Which of 10 crystals of space group C222 has a density of 5.9 g/cm³, within 0.2 g/cm³? The density is calculated for one candidate at a time with PBEsol in Quantum ESPRESSO.

For all candidates the mean atomic mass is available in advance:

\begin{tabular}{lr}
\hline
candidate & mean atomic mass (u) \\
\hline
Ta4W4SiCN4 & 111 \\
ZrHfSi2O8 & 38 \\
CuAuSn8 & 121 \\
TiV2Si6 & 35 \\
AlSi2Se6 & 62 \\
Sc2GeSnSb2Te8 & 110 \\
Ti2CrSi6 & 35 \\
Ti2TaSi4Ge2 & 59 \\
TiTa2Si6 & 64 \\
TiNb2Si6 & 45 \\
\hline
\end{tabular}

The choice is guided by earlier results for crystals of space group C222, in which a higher mean atomic mass is mostly accompanied by a higher density.

The first candidate is ZrHfSi2O8, with a density of 5.6 g/cm³. With the result below the target, TiNb2Si6 follows, having a mean atomic mass of 45 u, which is higher. Its result is 5.2 g/cm³. The value for TiNb2Si6 departs from the target rather than approaching it, so the mean atomic mass is only a partial guide. With the result below the target, AlSi2Se6 follows, having a mean atomic mass of 62 u, which is higher. Its result is 3.2 g/cm³. The result for AlSi2Se6 moved away from the target, against the rule of thumb, so the mean atomic mass evidently does not decide the matter alone. With the result below the target, Sc2GeSnSb2Te8 follows, having a mean atomic mass of 110 u, which is higher. Its result is 6.0 g/cm³. The result falls within the tolerance of the target, so this is the crystal being sought.